This page records a search for the strain along [0001] under uniaxial stress that brings the band gap of AlBN2 (R3m) to 2.97 eV (tolerance 0.01 eV), using PBEsol in Quantum ESPRESSO 7.5. I have -1, -0.5, 0, +0.5 and +1 % to choose from when setting up runs, and nothing in between.

At 0 % the result is 3.00 eV.

The value is above the target. To see which direction lowers it, I ran -0.5 % next and got 3.03 eV.

Drawing a straight line through the last two results puts the target near +0.50 %. So next is +0.5 %, giving 2.96 eV.

That is close enough to 2.97 eV, so I ended the search here.